# Setting the biaxial strain in the (0001) plane to match a wanted minimum direct gap for Cs2ZrI3Br3 (R3m)

This search looks for the biaxial strain in the (0001) plane that brings the minimum direct gap of Cs2ZrI3Br3 (R3m) to 3.325 eV within 0.007 eV, using GPAW with HSE06@PBE. The structures used here were relaxed beforehand with r2SCAN. Only the following settings are available for runs: 0, +1, +2 and +3 %.

At 0 %, the first calculation comes out at 3.276 eV. With the first run at the end of the range already too low, every remaining candidate lies on one side. The workflow picks +2 % and obtains 3.374 eV. A linear estimate from the last two runs suggests +1.0 %. The nearest setting on offer is +1 %, and it gives 3.327 eV. This is within the tolerance of the target, so the search stops here.